Finding the share of Cl replaced by Br that gives NaCl (rock salt) the wanted mean nearest-neighbour distance

I need the share of Cl replaced by Br at which NaCl (rock salt) has a mean nearest-neighbour distance of 2.7919 Å, with a tolerance of 0.0080 Å. To find it I ran PBEsol calculations in GPAW at several settings. My runs are limited to 0, 25, 50, 75 and 100 %.

My first setting was 75 %, which gives 2.9256 Å. The result lies above the target. To see which way the value moves, I made a second run at 100 %. It comes out at 2.9636 Å. Wrong direction. The next run is at 25 %, on the other side, with 2.8413 Å. The direction was right, but the step was too short. The next run is at 0 %, with 2.7944 Å. That is within tolerance, so I stopped there.